Candidates are drawn from 9 films with (11-20) faces, and for each in turn the electron affinity is calculated with r2SCAN+D3(BJ)-ATM in the unnamed code. The aim is a value of 3.332 eV, within 0.090 eV. Values of the band gap from earlier calculations are given for each candidate in the table below.

| candidate | crystal structure | film | band gap (eV) |
|---|---|---|---|
| CsCd4P3(11-20) | R-3m | 8.7 Å | 0.815 |
| LiTaO3(11-20) | R3c | 7.8 Å | 3.594 |
| SrTa2O6(11-20) | P-31m | 10.6 Å | 4.698 |
| KBrO3(11-20) | R3m | 14.8 Å | 4.381 |
| ZnAlPS(11-20) | R3m | 5.7 Å | 1.500 |
| MgZnO2(11-20) | R-3m | 7.5 Å | 1.242 |
| GaInF6(11-20) | R-3 | 10.3 Å | 4.220 |
| RbBrO3(11-20) | R3m | 12.3 Å | 4.548 |
| Si2GeSnC2(11-20) | P3m1 | 5.3 Å | 0.159 |

The choice is guided by earlier results for films with (11-20) faces, in which a larger band gap is mostly accompanied by a smaller electron affinity.

1. The first candidate is ZnAlPS(11-20), with an electron affinity of 4.362 eV.
2. The value lies above the target, so LiTaO3(11-20), whose band gap of 3.594 eV is larger, is calculated next, giving 3.750 eV.
3. With the result above the target, GaInF6(11-20) follows, having a band gap of 4.220 eV, which is larger. Its result is 5.890 eV.
4. The result for GaInF6(11-20) moved away from the target, against the rule of thumb, so the band gap evidently does not decide the matter alone. With the result above the target, SrTa2O6(11-20) follows, having a band gap of 4.698 eV, which is larger. Its result is 3.290 eV.

With the target of 3.332 eV met within the tolerance, the search ends here, after four runs, with this crystal.